# Determination of the biaxial strain in the (001) plane at which WMoO6 (P4cc) attains a given band gap

Calculations with PBE in SIESTA are used to determine the biaxial strain in the (001) plane at which the band gap of WMoO6 (P4cc) equals 0.56 eV, within 0.01 eV. The settings at which a calculation may be performed are restricted to -1, -0.5, 0, +0.5 and +1 %.

At 0 %, the calculation yields 0.76 eV. As the result lies too high and one run gives no direction, a second calculation is carried out at −1 %. It yields 0.83 eV. The result moved away from the target. A run is therefore made on the other side, at +0.5 %, and 0.71 eV is obtained. As the previous step was correct in direction but short of the target, the next run is made at +1 %, giving 0.56 eV. The required value, 0.56 eV, is reproduced within the tolerance, and the search is concluded.